The task is to find the pressure at which the lattice parameter c of Fe3Co2Cu7 (P-4m2) reaches 10.6044 Å, within 0.0200 Å, using EAM calculations in LAMMPS. The available settings were limited to 0, 4, 8 and 16 GPa.

Starting at 0 GPa, the calculation gives 10.7698 Å. The value so far is too high. Since pressure usually shortens the lattice parameters, the next setting is 4 GPa, which gives 10.6789 Å. From a linear estimate through the last two runs, the target lies near 7.3 GPa, so the next run is at 8 GPa, the closest setting available. It gives 10.5927 Å. With this value inside the tolerance, the search stops after three runs.

The table that follows gives every run in the sequence in which it was carried out.

```
pressure (GPa)    c (Å)
0               10.7698
4               10.6789
8               10.5927
```